We want the pressure at which ScP (rock salt) has a mean nearest-neighbour distance of 2.5982 Å, within 0.0060 Å. To find it, runs are made with PBE in VASP 6.6.1. Only the settings 0, 4, 8 and 16 GPa are available for calculation.

Starting at 0 GPa, we obtain 2.6577 Å. So far the result is too high. Given that pressure usually brings the atoms closer together, the setting on the side indicated is 8 GPa, and it yields 2.5950 Å.

This meets the target. The setting sought is 8 GPa, where the value is 2.5950 Å, and two runs were needed to find it. Between the runs, the value should equal 2.5982 Å exactly at about 7.59 GPa, by interpolation.